For Hg2SeS (P3m1), we search for the strain along [0001] under uniaxial stress that brings the volume per atom to 28.70 Å³ within 0.01 Å³. Each run is a rev-vdW-DF2 calculation in CP2K. We can run the calculation at 0, +0.5, +1 and +1.5 %, and at no other setting.

Our starting point is +0.5 %, which gives 28.65 Å³. The result so far is too low, and stretching a crystal usually gives it more volume. On that basis the search continues with +1.5 %, which returns 28.74 Å³. Drawing a straight line through the last two results, we expect the target at about +1.06 %. The nearest setting we can use is +1 %, and it gives 28.70 Å³. The result lies within the tolerance, which completes the search after three runs.

The runs discussed above are listed in the table that follows, in the order they were performed.

| strain (%) | volume per atom (Å³) |
|---|---|
| 0.5 | 28.65 |
| 1.5 | 28.74 |
| 1 | 28.70 |